We look for the strain along [100] under uniaxial stress that gives Ba2ZrTiO6 (Pmm2) an effective electron mass of 0.678 mₑ, to within 0.003 mₑ. Each run is a PBEsol calculation in VASP. Only a limited set of settings is available. It consists of -1.6, -0.8, 0 and +0.8 %.

Run one is at 0 %. It yields 0.714 mₑ. Above target. To learn which way to move, a second run is made at +0.8 %. It gives 0.770 mₑ. A straight line through the last two runs reaches the target near -0.51 %. The closest available setting is -0.8 %. It gives 0.684 mₑ. Closer, but not there. A run further on, at -1.6 %, gives 0.670 mₑ. So no available setting works. The neighbours -1.6 % and -0.8 % bracket 0.678 mₑ, but both results fall outside the tolerance. -0.8 % is closest, with 0.684 mₑ. A straight line through the two results meets the target at roughly -1.14 %.